**A search among crystals of space group Cmcm for a chosen maximum zone-centre phonon frequency without LO shift**

Which of 12 crystals of space group Cmcm has a maximum zone-centre phonon frequency without LO shift of 707.04 cm⁻¹, within 30.00 cm⁻¹? To find out, I calculated the maximum zone-centre phonon frequency without LO shift of the candidates one at a time with PBEsol in the unnamed code. The following table gives the mean nearest-neighbour distance of the candidates, taken from earlier calculations.

```
candidate  mean nearest-neighbour distance (Å)
CaNiO2                                   1.987
ScZnNi                                   2.540
RbPbI3                                   3.282
ThAl                                     2.881
Zr3N2O3                                  2.097
AgBi2                                    3.038
Li2CrO4                                  1.747
YMn2GeC                                  2.081
TiNb2N3                                  2.155
Al3NiCuRu                                2.463
Ni2W                                     2.513
CaSeO4                                   1.767
```

Among crystals of space group Cmcm, a larger mean nearest-neighbour distance has mostly gone together with a lower maximum zone-centre phonon frequency without LO shift in earlier results, and this guided the search.

Starting with Li2CrO4, I obtained a maximum zone-centre phonon frequency without LO shift of 956.72 cm⁻¹. To bring the value down, the next crystal needed a larger mean nearest-neighbour distance. I took TiNb2N3, with 2.155 Å, and the result was 692.57 cm⁻¹. The search can stop here, as this crystal matches the target value, 707.04 cm⁻¹.